## Picking a crystal by its minimum direct gap among crystals that contain tantalum

The goal: among 16 crystals that contain tantalum, find a minimum direct gap of 1.38 eV. Within 0.10 eV is fine. The minimum direct gap comes from PBEsol, run in GPAW, candidate by candidate. The table below shows the formation energy for each candidate. We have these from earlier calculations.

```
candidate    structure  formation energy (eV/atom)
TaAlO4          Cmc2_1                       -2.72
Ba2LaTaO6          R-3                       -3.14
TaAg3Te2Se2       Cmm2                       -0.28
TaNb2PO10         P4mm                       -2.39
Ta3NbO10          P4mm                       -2.67
Ca2TaBiO6        Fm-3m                       -2.31
TaNb2SbO10        P4mm                       -2.25
ScTaO4            C2/m                       -3.23
Mg2ScTaO6         Pmm2                       -2.71
TaHO2           P4/mmm                       -1.79
LiTaS2        P6_3/mmc                       -1.13
TaNbAl2O8           P2                       -2.92
Ta2O5             Pbam                       -2.75
Ta3NbO10            Cm                       -2.81
TaAlO4            Pbcn                       -2.96
TaNb2BiO10         P-4                       -2.15
```

In crystals that contain tantalum, earlier results link the two the other way round. A higher formation energy mostly means a smaller minimum direct gap. We let that steer the choice.

1. The first run is Ta2O5, and it gives 2.92 eV.
2. The value is too high, so we move to a higher formation energy. We take TaHO2 (-1.79 eV/atom) and get 1.36 eV.

That matches 1.38 eV. This is the one. It took two runs.